How the share of B replaced by Al controls the transverse speed of sound of BP (zinc blende)

The target is a transverse speed of sound of 5.75 km/s for BP (zinc blende), with a tolerance of 0.10 km/s. The setting to be varied is the share of B replaced by Al. All runs use PBEsol in Quantum ESPRESSO 7.5. Calculations are available only at the following settings: 0, 33.3, 66.7 and 100 %.

The search starts at 100 %, which gives 4.42 km/s.

The value from the first run is too low. That run used the outermost setting, so nothing lies further in that direction. We therefore turn to 33.3 %, and obtain 5.80 km/s.

The result is close enough to 5.75 km/s. The search is complete after two runs.